The aim of this numerical experiment is to find the biaxial strain in the (001) plane at which the mean nearest-neighbour distance of YScTa2O8 (P2) reaches 1.9689 Å, within 0.0005 Å, using PBEsol calculations in VASP. The setup permits computations at -1.6, -0.8, 0, +0.8 and +1.6 %, and no further settings are included in the series.

The first run, at 0 %, gives 1.9654 Å. As the current result is too low and stretching a crystal usually moves its atoms apart, the search continues on the side this indicates, with +1.6 %. That run gives 1.9703 Å. Drawing a straight line through the two most recent results, we estimate that the target is reached near +1.14 %. We therefore run at +0.8 %, the closest available setting, and obtain 1.9679 Å. Since +0.8 % and +1.6 % are adjacent settings whose results bracket the target of 1.9689 Å, and neither result falls within the tolerance, the search closes without success. The best available choice is +0.8 %, at 1.9679 Å, and the straight line joining the two results meets the target at about +1.13 %.